**LaYMgO4 (I4mm): finding the pressure that gives a chosen mean nearest-neighbour distance**

This section determines the pressure at which LaYMgO4 (I4mm) attains a mean nearest-neighbour distance of 2.037 Å, with a tolerance of 0.001 Å. All runs use LDA in CP2K. The available runs are limited to 0, 2, 4 and 6 GPa.

At 2 GPa, the calculation yields 2.047 Å. At this stage the value is too high. Because pressure usually brings the atoms closer together, the search moves to 4 GPa. The result is 2.042 Å. A linear estimate from the last two runs puts the target near 6.0 GPa. We run at 6 GPa, the closest available setting, and obtain 2.036 Å. With this result the target is met within the tolerance. In total the search took three runs.